At which shear strain between [001] and [010] does TiFe5Co6 (P2/m) reach a mean nearest-neighbour distance of 2.3721 Å, within 0.0009 Å? We answer that by running LDA calculations in VASP. The runs are limited to 0, +0.75, +1.5 and +2.25 %, with nothing in between.

First try: 0 %, which gives 2.3901 Å. Too high on the first try, and that was at the end of the range, so there is nothing further in that direction. We go to +1.5 %, which comes out at 2.3787 Å.

From a straight line through the last two runs, the target should be around +2.37 %. We run at +2.25 %, the nearest available setting, and get 2.3718 Å. That's within the tolerance of the target, so we can stop here.